Here the pressure is varied until the mean nearest-neighbour distance of AlBiO3 (R3c) lies within 0.0004 Å of 1.9917 Å. Every run uses PBE and the program CP2K 2026.2. We are restricted to the settings 0, 2.5, 5 and 10 GPa, since runs are possible at these and at no others.

The first run, at 5 GPa, gives 1.9893 Å.

As the current value is too low and pressure usually brings the atoms closer together, the search moves to 2.5 GPa. This gives 1.9918 Å. We are within the tolerance, so the search is complete.